## Biaxial strain in the (110) plane and the volume per atom of GaN (zinc blende)

Calculations with r2SCAN in VASP are used to find the biaxial strain in the (110) plane at which GaN (zinc blende) attains a volume per atom of 11.94 Å³, to within 0.03 Å³. Calculations are available only at the settings 0, +1, +2 and +3 %.

The first run, at 0 %, gives 11.44 Å³.
Physical reasoning fixes the next step. The present value is too low, and stretching a crystal usually gives it more volume, so the search continues with +2 %, giving 11.78 Å³.
Following a straight line through the two latest results leads to about +2.9 %. The nearest setting, +3 %, produces 11.96 Å³.
The result therefore matches the target of 11.94 Å³ within the tolerance, and no further runs are needed.